# Finding the biaxial strain in the (001) plane that gives GeSnSeS (P2_1/m) the wanted band gap

Question: at which biaxial strain in the (001) plane does GeSnSeS (P2_1/m) reach a band gap of 0.6 eV, to within 0.1 eV? The answer comes from SCAN calculations run in VASP. The crystal structures were relaxed with r2SCAN+rVV10 before these calculations. Keep in mind that results exist only at -2, -1, 0, +1 and +2 %.

The first run, at 0 %, gives 1.0 eV.

This is too high. A single run can't tell us which way to move, so the next run is at -2 %, giving 0.5 eV.

It is within the tolerance, so the search is done after two runs.

For exactly 0.6 eV, interpolation between the runs suggests about -1.60 %.